## Picking one of the crystals that contain silver by its band gap

The task is to find which of 12 crystals that contain silver reaches a band gap of 1.135 eV ±0.070 eV. Candidates are run one by one with r2SCAN+D3(BJ) in GPAW.

The volume per atom of every candidate is already known from previous calculations:

```
candidate	structure	volume per atom (Å³)
K2Ag2TeSe	P4mm	27.26
Li3Ag	Fm-3m	16.07
LiMg2Ag	Heusler	17.82
AlAgTe2	I-42d	30.10
NbAgSe2O7	Cmcm	13.78
CdAg	CsCl type	18.25
Cd2AgAu	Heusler	18.32
CuAg3Cl4	P-43m	24.30
NaAg3I4	P-43m	36.90
AgF2	Pbca	13.74
AgBr	rock salt	23.71
BaAg2S2	P-3m1	23.78
```

For crystals that contain silver, previous calculations show volume per atom and band gap mostly rising together: a larger volume per atom, a larger band gap. The choice follows from that.

First candidate CuAg3Cl4, result 0.765 eV. As the value fell short of the target, K2Ag2TeSe, whose volume per atom is larger at 27.26 Å³, was calculated next and gave 1.107 eV. That is the one, so no further candidates need to be checked.